# Data on Al6CoPt3 (P3m1): density versus biaxial strain in the (0001) plane

This section follows a search for the biaxial strain in the (0001) plane that brings the density of Al6CoPt3 (P3m1) to 8.47 g/cm³, with a tolerance of 0.01 g/cm³, based on SevenNet-0 runs in SevenNet. Runs are available at 0, +0.8, +1.6 and +2.4 % and at no other settings, which means the setting in question can only be one of these.

The initial run is made at +2.4 % and gives 8.31 g/cm³. It is known that stretching a crystal usually lowers its density. With the current value too low, this pointed the search toward +1.6 %, and the run there gave 8.39 g/cm³. Drawing a straight line through the two most recent points puts the target at roughly +0.80 %, and the run at +0.8 %, the nearest available setting, yields 8.47 g/cm³. The result is within the tolerance of the target, which concludes the search.